The volume per atom of Hf2TiMoSi4 (Pmmm) as a function of pressure

The aim of this series is to determine at which pressure the volume per atom of Hf2TiMoSi4 (Pmmm) reaches 14.49 Å³, within 0.08 Å³. Calculations with PBE in VASP are used to answer this. It should be noted that results can be obtained only at 0, 4, 8, 12 and 16 GPa.

The initial run was made at 8 GPa and produced 15.19 Å³. Because pressure lowers the volume per atom, a value that is too high indicates which side of the range to pursue. The run at 12 GPa was chosen on that basis and yields 14.84 Å³. A straight line through the last two runs reaches the target at about 16.0 GPa. The nearest available setting is 16 GPa, which gave 14.53 Å³. This value agrees with the target of 14.49 Å³ within the tolerance, and the search ends here.